## Finding a target net spin moment per atom among crystals that contain carbon

Goal: pick, from 10 crystals that contain carbon, a crystal with a net spin moment per atom of 1.44 μB within 0.08 μB. The net spin moment per atom comes from PBE+U runs in VASP, one candidate at a time. Earlier calculations give the volume per atom of each candidate, as listed below.

| candidate | structure | volume per atom (Å³) |
|---|---|---|
| GdFe2BC | Cmcm | 11.86 |
| GdCrB3C | Pbam | 9.56 |
| LiMnC2O6 | R-3 | 9.95 |
| EuWC2 | Pnma | 14.72 |
| Gd2WBC | P4_2/mnm | 17.79 |
| Ba2GdB16C2 | P4/mmm | 10.34 |
| Eu3ReC7 | Cmcm | 15.27 |
| EuCrC3 | Pmma | 15.11 |
| GdOs2C2 | Fddd | 14.13 |
| Rb2NiC2O6 | Fdd2 | 16.49 |

The choice draws on earlier results for crystals that contain carbon: where the volume per atom is larger, the net spin moment per atom is mostly larger as well.

First, LiMnC2O6 yields 0.40 μB. That is too low, so the next candidate has a larger volume per atom: GdOs2C2, at 14.13 Å³. It gives 1.46 μB. That value meets the target, which identifies this crystal and ends the search.